At which pressure does the volume per atom of WO3 (ReO3 type) reach 12.90 Å³, within 0.05 Å³? PBEsol calculations in VASP answer this. Calculations are limited to the settings 0, 5, 10 and 20 GPa.

The first run, at 0 GPa, gives 13.81 Å³.

So far the result is too high, and pressure lowers the volume per atom. The search therefore moves to 5 GPa and obtains 13.54 Å³.

A straight line through the last two results points to roughly 16.9 GPa. We take 20 GPa, the nearest setting available, and get 12.88 Å³.

That meets the target 12.90 Å³ within the tolerance. Search complete after three runs.

The following table gives every run described above, listed in the order of execution.

| pressure (GPa) | volume per atom (Å³) |
|---|---|
| 0 | 13.81 |
| 5 | 13.54 |
| 20 | 12.88 |